One of 9 crystals that contain germanium is wanted with an effective hole mass of 0.454 mₑ, within 0.020 mₑ. Candidates are calculated one at a time with TASK, using GPAW. All values refer to crystal structures that were relaxed beforehand with rev-vdW-DF2. Previous calculations supply the starting point here, namely the band gap of each candidate:

| candidate | structure | band gap (eV) |
|---|---|---|
| Ge2SeS | P2_1/c | 1.4 |
| InGe2BiS5 | P3m1 | 1.3 |
| Ge2SeS | P2_1/m | 1.5 |
| Ge5Sn3TeSe7 | Pm | 1.1 |
| GeSnO2 | Cmc2_1 | 2.5 |
| ZnGeO2 | Cmc2_1 | 2.3 |
| Ge4TeSe2S | Pm | 0.9 |
| Ge2Sn2TeSe3 | Pm | 1.0 |
| Ge2Sn2Se3S | Pm | 1.2 |

Earlier results for crystals that contain germanium offer a useful guide: among them, a larger band gap mostly goes with a larger effective hole mass. That pattern shapes the choice of which candidate to try.

1. The calculation begins with Ge2Sn2Se3S and returns 0.363 mₑ.
2. Since the value is below the target, the search moves to a crystal with a larger band gap, namely Ge2SeS (P2_1/c) (1.4 eV), which gives 0.443 mₑ.

At 0.443 mₑ, Ge2SeS (P2_1/c) hits the target, and it took two runs to find it.